Which of these 9 crystals of three elements has a maximum zone-centre phonon frequency without LO shift of 494.63 cm⁻¹, to within 80.00 cm⁻¹? We work through them one at a time with HSE06+D3 in VASP.

Below is the mean atomic mass of each candidate, known before the search starts.

| candidate | structure | mean atomic mass (u) |
|---|---|---|
| In2TeSe | P-6m2 | 109.05 |
| Al2Cd2Se5 | P-3m1 | 74.85 |
| MgGa2Se4 | R-3m | 68.52 |
| ZrCu2Cl6 | R-3 | 47.89 |
| H3CF | P2_1/c | 6.81 |
| CuCN | P6mm | 29.85 |
| Zn2Al2Se5 | P-3m1 | 64.40 |
| Ga2TeSe | P-6m2 | 86.50 |
| MgSc2Se4 | R-3m | 61.44 |

Among crystals of three elements, a higher mean atomic mass mostly goes with a lower maximum zone-centre phonon frequency without LO shift, according to earlier results. This tells us where to look first. First up is In2TeSe, with a result of 216.23 cm⁻¹. Too low. The next candidate is Ga2TeSe, with a lower mean atomic mass of 86.50 u, and it gives 299.94 cm⁻¹. Drawing a straight line through the last two points, we expect the target near a mean atomic mass of 34.05 u. So we take CuCN (29.85 u) and get 2339.57 cm⁻¹. Fitting a straight line to the last two results gives an estimated mean atomic mass of 81.09 u. Al2Cd2Se5, at 74.85 u, is the best match left. It yields 472.67 cm⁻¹. That is close enough to 494.63 cm⁻¹, and this crystal is the one we were after.